This search looks for the biaxial strain in the (0001) plane that brings the volume per atom of Al3AsP2 (P3m1) to 21.07 Å³, within 0.04 Å³, using r2SCAN in GPAW. We can run at -2.4, -1.6, -0.8 and 0 %, nothing in between.

First run at -1.6 % gives 20.84 Å³.

Next run: -0.8 %, chosen because the value is too low and stretching a crystal usually gives it more volume. It gives 21.09 Å³.

This is within the tolerance, so the search ends.

By interpolation between the runs, the setting for exactly 21.07 Å³ is about -0.864 %.